Finding a target band gap among crystals of space group Fm-3m

Which of 15 crystals of space group Fm-3m has a band gap of 0.87 eV, within 0.20 eV? We calculate the band gap with optB88-vdW in CP2K, one candidate at a time. Already known for each candidate is the mean atomic mass, listed here:

| candidate | mean atomic mass (u) |
|---|---|
| LuYF6 | 47.23 |
| Cs2SnI6 | 127.33 |
| YCd3 | 106.53 |
| Cs2AuSbCl6 | 79.72 |
| Cs2NaScCl6 | 54.65 |
| Cs2NaAlCl6 | 52.85 |
| Cs2LiBiCl6 | 69.44 |
| Cs2SnBr6 | 95.99 |
| Cs2PtCl6 | 74.84 |
| Cs2ScAgCl6 | 63.13 |
| Rb2TeBrF6 | 49.24 |
| K3Ba | 63.66 |
| Cs2InAgCl6 | 70.12 |
| KLaTi2O6 | 36.97 |
| BaSrZr2O6 | 50.34 |

Earlier results on crystals of space group Fm-3m guide the selection. Where the mean atomic mass is higher, the band gap is mostly smaller.

The first calculation treats Cs2ScAgCl6 and yields 3.33 eV. That is too high, so the next candidate has a higher mean atomic mass: Cs2SnBr6, at 95.99 u. It gives 0.83 eV. This crystal is the one the search looks for, and the search ends after two runs.